### Finding the strain along [0001] under uniaxial stress that gives NiPt (WC type) a chosen density of states near the Fermi level

We want to find the strain along [0001] under uniaxial stress at which NiPt (WC type) has a density of states near the Fermi level of 1.788 states/eV per atom, give or take 0.005 states/eV per atom. To get there we run PBEsol calculations in ABINIT. The list of possible settings is short: 0, +1.2, +2.4 and +3.6 %. Nothing outside that list can be run.

At +1.2 %, our first calculation comes out at 1.741 states/eV per atom.

That is too low, and from one run we can't tell which way to go. So we try +3.6 % as well, which gives 1.791 states/eV per atom.

This is close enough to 1.788 states/eV per atom, and we can stop after two runs.

If we interpolate between the runs, we would hit exactly 1.788 states/eV per atom at about +3.46 %.